**Selection from crystals of space group R-3m that contain oxygen by minimum direct gap**

Which of 12 crystals of space group R-3m that contain oxygen has a minimum direct gap of 3.7 eV, within 0.1 eV? To answer this, the minimum direct gap was calculated for one candidate at a time with PBE in GPAW.

The formation energy of each candidate, known from earlier calculations, is listed in the following table.

| candidate | formation energy (eV/atom) |
|---|---|
| Si4BiSb3O14 | -1.75 |
| K2Sn2O3 | -1.44 |
| Ba2HgB2O6 | -2.24 |
| BaMgC2O6 | -2.17 |
| BaNb2Bi2O11 | -1.75 |
| BaTa2Nb2O11 | -2.78 |
| TaAlO4 | -2.44 |
| Cs2Al2SO3 | -2.17 |
| SrCaO2 | -2.79 |
| NaCoO2 | -1.29 |
| LaAgO2 | -2.19 |
| Ca2TeO | -1.96 |

Among crystals of space group R-3m that contain oxygen, a higher formation energy has mostly gone with a smaller minimum direct gap in earlier results, and the choice of candidates follows this trend. For K2Sn2O3, the first candidate, the result is 1.2 eV. Below target. Next is TaAlO4, chosen for its lower formation energy (-2.44 eV/atom), with the result 1.8 eV. Since the value falls short, a candidate with a lower formation energy comes next. That is SrCaO2 (-2.79 eV/atom), which gives 3.7 eV. Thus SrCaO2 is the crystal sought, with 3.7 eV, found in three runs.